Adjusting biaxial strain in the (0001) plane to reach a chosen density in Zr3Hf2Se3S7 (P3m1)

Aim of this series: the biaxial strain in the (0001) plane giving Zr3Hf2Se3S7 (P3m1) a density of 5.09 g/cm³ within 0.02 g/cm³, found from runs with rev-vdW-DF2 in VASP 6.6.1. Settings available for the runs: -3, -1.5, 0, +1.5 and +3 %. Nothing in between could be run.

The first run, at 0 %, gave 5.25 g/cm³.
Since the value was too high and stretching a crystal usually lowers its density, the setting was moved to +1.5 %. That run gave 5.13 g/cm³.
Still short of the target after a step in the right direction, so the setting was moved on to +3 %. Result: 5.02 g/cm³.
No setting met the target of 5.09 g/cm³. The neighbouring settings +1.5 % and +3 % bracketed it, but neither result was within the tolerance. The closest was +1.5 %, with 5.13 g/cm³. A straight line between the two results reached the target at about +2.0 %.